**Screening films with (10-10) faces by electron affinity**

In this exercise, the electron affinity of 11 films with (10-10) faces is calculated one at a time with r2SCAN in GPAW 26.7.0 until one comes within 0.06 eV of 3.81 eV.

From earlier calculations, the band gap is already known for each candidate:

```
candidate        crystal structure              film  band gap (eV)
KAgBr2(10-10)                P-3m1            11.0 Å           2.69
InN(10-10)                wurtzite             9.3 Å           0.46
BeS(10-10)                wurtzite            17.7 Å           3.99
LiAgCl2(10-10)                R-3m             8.6 Å           2.40
Cd3TeSe2(10-10)             P6_3mc             7.6 Å           1.45
GeSn(10-10)               wurtzite   7.5 Å, H-capped           1.06
Ge(10-10)                 P6_3/mmc  10.4 Å, H-capped           0.98
CdS(10-10)                wurtzite            10.7 Å           1.83
Cd2SeS(10-10)               P6_3mc             3.7 Å           2.04
SiGe(10-10)               wurtzite  16.9 Å, H-capped           0.85
BP(10-10)                 wurtzite            13.8 Å           0.66
```

Earlier results for films with (10-10) faces show that those with a larger band gap mostly have a smaller electron affinity, and this guides the choice. First, BeS(10-10) is calculated, giving 2.64 eV. That is too low, so the next candidate should have a smaller band gap: Cd2SeS(10-10), with 2.04 eV. It gives 3.77 eV. Since the result lies within the tolerance, the search is over and this crystal is the one sought.